Here we search for the biaxial strain in the (001) plane that gives In4Sb2AsP (I-4) an in-plane stress of 0.790 GPa, to within 0.100 GPa. The calculations are done with LDA, using VASP. To answer this, we work with a short list of settings: -1.5, -0.75, +0.75 and +1.5 %. No other settings can be used for the runs.

We begin at −0.75 %. This first run gives −0.525 GPa. The value so far is too low. We know that more stretching needs more tensile stress, so the next setting should lie on the side this points to. We try +0.75 %, which gives 0.525 GPa. We are closer now, though not yet there. Continuing the same way to +1.5 % gives 1.025 GPa. Here no available setting gives the target. The neighbouring settings +0.75 % and +1.5 % give results on either side of 0.790 GPa, yet both fall outside the tolerance. The nearest result comes from +1.5 %, which gives 1.025 GPa. If we draw a straight line between the two results, it meets the target at about +1.15 %.